Here the goal is a minimum direct gap of 2.613 eV for ZrTiO4 (I-4m2), to within 0.010 eV, by adjusting the biaxial strain in the (001) plane. I did the calculations with PBEsol in Quantum ESPRESSO 7.5. The only settings I can do runs at are -3, -2, -1 and 0 %.

My first run was at 0 %, which gives 2.543 eV. A run at one limit of the range gave a value that is too low. The search can only move inward from there. Next comes -2 %, with a result of 2.698 eV. A linear estimate from the last two runs gives roughly -0.9 %, so the next run was at -1 %, the closest I can do, with 2.612 eV. Since this is within the tolerance, I ended the search here.

If it helps, all the runs mentioned above are collected below, oldest first.

| strain (%) | minimum direct gap (eV) |
|---|---|
| 0 | 2.543 |
| -2 | 2.698 |
| -1 | 2.612 |